This search aimed to find the biaxial strain in the (010) plane that brings the volume per atom of Si2Ge3SnN8 (Pm) to 12.256 Å³, within 0.010 Å³. All runs used MACE-MPA-0+D3(BJ) in MACE 0.3.16. Only the settings -0.5, 0, +0.5 and +1 % were available for the runs.

At +1 %, the first calculation gave 12.531 Å³.
Because stretching a crystal usually gives it more volume and the last result was too high, the next setting followed directly: +0.5 %. Its run gave 12.439 Å³.
Drawing a straight line through the last two results put the target near -0.49 %. The closest setting we could use was -0.5 %. It gave 12.260 Å³.
This was within the tolerance, so the search ended after three runs.